### Tuning the electron affinity of InSe (single layer) through the biaxial strain in its plane

For InSe (single layer), the biaxial strain in its plane is varied until the electron affinity reaches 4.19 eV within 0.02 eV, with each run calculated by PBEsol in ABINIT 10.8.3. At settings other than -1.5, -0.75, 0, +0.75 and +1.5 %, no runs could be done.

At 0 %, the first calculation gives 4.36 eV.

Because the value is too high and one run gives no direction, a second calculation is done at -0.75 %. The result is 4.27 eV.

From a straight line through the last two runs, the target should be reached near -1.42 %. The run at -1.5 %, the nearest available setting, gives 4.19 eV.

The result lies close enough to 4.19 eV to count as a match, and the search stopped here.